The target is a minimum direct gap of 0.68 eV for B3PN2 (Imm2), with a tolerance of 0.02 eV. The setting to be varied is the strain along [100] under uniaxial stress. All runs use PBE in VASP. A prior relaxation with r2SCAN provided the crystal structures. Runs are possible at -1.6, -0.8, 0, +0.8 and +1.6 %, and at no other setting.

The first setting is 0 %. It gives 0.78 eV.
The result lies too high. A single run cannot tell us the direction. A second run at +0.8 % gives 0.88 eV.
Drawing a straight line through the last two points, we expect the target near -0.80 %. The run at -0.8 %, the nearest setting, gives 0.67 eV.
The result is close enough to 0.68 eV. The search is complete after three runs.